Search for the biaxial strain in the (001) plane at which TaAlO4 (C2/c) reaches a given minimum direct gap

Goal: a minimum direct gap of 3.364 eV for TaAlO4 (C2/c), within 0.006 eV, by varying the biaxial strain in the (001) plane. All runs use PBEsol in CP2K 2026.2. Each run must use one of the following settings: 0, +0.75, +1.5 and +2.25 %.

Run 1 at 0 %: 3.327 eV. The first run used an end of the available range and gave a value below the target. Only settings on one side remain, so +0.75 % is run next. It gives 3.362 eV. That is close enough to 3.364 eV, and no further runs are made.